At which strain along [100] under uniaxial stress does the transverse strain of Si5Ge5SnC (Pm) reach 0.438 %, within 0.040 %? This is answered with r2SCAN calculations in the unnamed code. Calculations can be carried out only at the following settings: -2, -1, +1 and +2 %.

A first run at +2 % yields -0.381 %.

Physically, a crystal that is stretched in one direction usually shrinks across it. The value so far being too low, the next run uses -1 % and produces 0.230 %.

The last two runs, joined by a straight line, put the target near -2.0 %. -2 % is the closest available setting and gives 0.455 %.

The search is complete, since this value is within the tolerance.